Goal: find which of 10 crystals that contain indium has an effective hole mass of 0.606 mₑ, within 0.060 mₑ. Candidates are calculated one at a time with revPBE in GPAW 26.7.0.

Earlier calculations give the following minimum direct gap for the candidates:

| candidate | structure | minimum direct gap (eV) |
|---|---|---|
| ScInN2 | R-3m | 2.3 |
| AlGaInP3 | Imm2 | 1.3 |
| AlGaInN3 | Imm2 | 1.1 |
| Al2GaInO6 | R3 | 3.0 |
| AlInO3 | R-3c | 2.0 |
| LiInTe2 | P-4m2 | 0.9 |
| YSc2InN4 | P4mm | 0.5 |
| InBN2 | P3m1 | 0.8 |
| GaInO3 | R3c | 1.4 |
| Al2GaInN4 | P3m1 | 1.1 |

Earlier results show that for crystals that contain indium the minimum direct gap and the effective hole mass mostly rise together: a larger minimum direct gap, a larger effective hole mass. The choice follows this rule. Starting with LiInTe2, we obtain an effective hole mass of 0.363 mₑ. The result is below the target, so the next candidate has a larger minimum direct gap. AlGaInN3, at 1.1 eV, gives 0.559 mₑ. This crystal fits the target within tolerance, so the search stops here.